Minimum direct gap of CdS (wurtzite) versus pressure: search for a target value

For CdS (wurtzite), the pressure giving a minimum direct gap of 2.72 eV (within 0.01 eV) is determined by TASK calculations in GPAW. The calculations use structures relaxed with PBEsol. Runs can be made at 0, 2, 4 and 6 GPa and at no other settings.

The first run, at 2 GPa, gives 2.79 eV. This is too high, and one run does not show which way to go. A second run at 4 GPa gives 2.84 eV. A straight line through the two latest results meets the target near -0.8 GPa, so 0 GPa is run next. It gives 2.72 eV. This is within tolerance of the target, 2.72 eV, and the search ends after three runs.